# A target lattice parameter c among crystals of the WC type that contain molybdenum

Which of 8 crystals of the WC type that contain molybdenum comes to a lattice parameter c of 4.4282 Å, within 0.0600 Å, is found by calculating the candidates one after another with PET-OMat-S in UPET 0.3.1. To guide the choice, the table below gives the mean atomic mass of each candidate, which is known in advance.

```
candidate  mean atomic mass (u)
MoN                          55
PtMo                        146
RuMo                         99
NiMo                         77
CoMo                         77
RhMo                         99
MoP                          63
MoC                          54
```

For crystals of the WC type that contain molybdenum, earlier results suggest a useful rule: where the mean atomic mass is higher, the lattice parameter c is mostly larger too. This helps decide which candidate to try.

We start with NiMo. Its lattice parameter c is 4.2571 Å.

Too low, so we move to a higher mean atomic mass. The choice is RuMo, whose mean atomic mass is 99 u, and its result is 4.4368 Å.

The target of 4.4282 Å has now been reached closely enough, and this crystal ends the search after two runs.